Search for a specified mean nearest-neighbour distance in crystals of two elements

This section identifies which of 12 crystals of two elements reaches a mean nearest-neighbour distance of 2.453 Å to within 0.030 Å. Each candidate is calculated in turn with GFN1-xTB in tblite 0.8.0. Below, each candidate is listed with its known mean atomic mass.

\begin{tabular}{lr}
\hline
candidate & mean atomic mass (u) \\
\hline
Ge15Sn (P3m1) & 75.5 \\
SiC11 (P-6m2) & 13.4 \\
Ti2N (rutile) & 36.6 \\
SiGe7 (R3) & 67.1 \\
CuI2 (P4/mmm) & 105.8 \\
GeSn (P3m1) & 95.7 \\
Si13Ge3 (Cm) & 36.4 \\
Ti2S (P6\_3/mmc) & 42.6 \\
Ge5Sn3 (R3m) & 89.9 \\
Ru2O3 (C2/c) & 50.0 \\
NiRu11 (Pmm2) & 97.5 \\
SiSn9 (R3m) & 109.6 \\
\hline
\end{tabular}

Earlier results for crystals of two elements link a higher mean atomic mass to a larger mean nearest-neighbour distance in most cases, and the candidates are chosen accordingly.

We start with CuI2, which gives 2.599 Å.

To lower the result, we select Ge5Sn3, with a lower mean atomic mass of 89.9 u. Its value is 2.553 Å.

A straight line through the two most recent results meets the target at a mean atomic mass near 55.3 u. The nearest remaining candidate, Ru2O3 with 50.0 u, gives 2.018 Å.

Drawing a straight line through the last two points gives a mean atomic mass of about 82.4 u for the target. Ge15Sn, with 75.5 u, is the nearest of those left and gives 2.510 Å.

A straight line through the last two results puts the target at a mean atomic mass of about 72.5 u. Of the remaining candidates, SiGe7 comes nearest (67.1 u), and it gives 2.434 Å.

With a result matching 2.453 Å, this crystal is the one sought, identified after five runs.